Among 12 crystals of space group I-4m2, one with an elastic constant C33 of 493 GPa (within 20 GPa) is sought. Candidates are calculated one after the other with PET-OMat-S in UPET.

Earlier calculations provide volume per atom for all candidates, as summarised below.

| candidate | volume per atom (Å³) |
|---|---|
| CoNiB2 | 7.9 |
| Cd2HgTe2Se | 34.3 |
| AlB2Sb3 | 22.1 |
| LaCoPtSi2 | 17.3 |
| SrNiCuAs2 | 18.3 |
| Si7Pb3 | 25.8 |
| KLiMnS2 | 22.0 |
| Hf2SiGeO8 | 11.4 |
| Al3As2P | 22.6 |
| NiPtGe | 15.4 |
| Sc2AgAsSe2 | 28.3 |
| Mg5TeSe4 | 28.4 |

Since earlier results for crystals of space group I-4m2 show that a lower elastic constant C33 is mostly found together with a larger volume per atom, the candidates were chosen accordingly. For Sc2AgAsSe2, taken as the first candidate, 50 GPa is obtained. Too low a value is obtained, so the search moves to a smaller volume per atom. CoNiB2, at 7.9 Å³, gives 504 GPa. The result lies within tolerance, so this is the crystal being searched for.